Goal: find the biaxial strain in the (100) plane that gives Pt4Si3Ge (Pm) a volume per atom of 14.928 Å³, to within 0.020 Å³. Each run is an LDA calculation in SIESTA 5.4.2. The available settings are -3.6, -2.4, -1.2 and 0 %. No other settings can be run.

At 0 %, the first run gives 15.076 Å³. The current value is too high, and stretching a crystal usually gives it more volume. We therefore try −2.4 % and get 14.790 Å³.

From the last two runs, a straight line hits the target at roughly −1.2 %. At −1.2 %, the closest setting, the result is 14.922 Å³. The value is close enough. The search ends after three runs.